## Finding the share of Na replaced by Li at which Na6ZnGa2 (C2/m) reaches a wanted volume per atom

Question: for which share of Na replaced by Li is the volume per atom of Na6ZnGa2 (C2/m) equal to 21.7 Å³, within 0.4 Å³? I settle it with calculations at the PBEsol level in GPAW. The settings available to me are 0, 33.3, 50, 83.3 and 100 %, and nothing in between.

The first run, at 83.3 %, gives 18.9 Å³.
Too low. I need a second run to see which way to move, and at 100 % I obtain 17.4 Å³.
I draw a straight line through the last two results. It meets the target near 52 %, so I run at 50 %, the closest setting, and get 21.8 Å³.
With 21.8 Å³ at 50 %, the target of 21.7 Å³ is reached, after three runs in total.